# Target Fermi velocity for FeNiO2 (P4/mmm): search over biaxial strain in the (001) plane

For FeNiO2 (P4/mmm), the biaxial strain in the (001) plane giving a Fermi velocity of 1.407 ×10⁵ m/s within 0.001 ×10⁵ m/s is located by calculations with PBE in Quantum ESPRESSO 7.5. Calculations are available only at the following settings: -2.25, -1.5, -0.75 and 0 %.

Starting at -0.75 %, the calculation returns 1.409 ×10⁵ m/s.

This is above the target, and a single run does not show which way to go, so a second run is made at -2.25 %. It gives 1.528 ×10⁵ m/s.

Since the result moved away from the target, the next setting, 0 %, lies on the other side. It gives 1.407 ×10⁵ m/s.

This is within the tolerance, and the search was stopped after three runs.